Which of the crystals of three elements has the wanted maximum zone-centre phonon frequency without LO shift

Among 11 crystals of three elements, we look for one whose maximum zone-centre phonon frequency without LO shift is 703.8 cm⁻¹, to within 20.0 cm⁻¹. Each candidate is calculated separately with SevenNet-0, using SevenNet. For reference, we list the bulk modulus of each candidate. These values come from earlier calculations.

| candidate | structure | bulk modulus (GPa) |
|---|---|---|
| Ni3Pd2Pt3 | P4mm | 223.2 |
| FeCoB2 | Amm2 | 275.7 |
| Al2RhIr | P4/mmm | 218.2 |
| CuPdSn2 | Pnnm | 98.3 |
| WMoN2 | P-3m1 | 396.0 |
| FeNiF4 | Cmmm | 111.9 |
| Ni3Sn3Bi | Cm | 91.6 |
| In3As2P | C222_1 | 46.4 |
| Zr3CN2 | P-3m1 | 236.9 |
| Ta4NbC5 | R-3m | 308.8 |
| CuAg5Sn2 | Pm | 77.9 |

Among crystals of three elements, a higher bulk modulus has mostly gone together with a higher maximum zone-centre phonon frequency without LO shift in earlier results. This helps us decide which candidate to try next.

The first candidate is In3As2P, and its maximum zone-centre phonon frequency without LO shift comes out as 292.9 cm⁻¹.

This is too low, so we turn to a crystal with a higher bulk modulus: FeCoB2, whose bulk modulus is 275.7 GPa. It gives 687.1 cm⁻¹.

The result lies within the tolerance, which makes this the crystal sought. No further candidates need to be checked.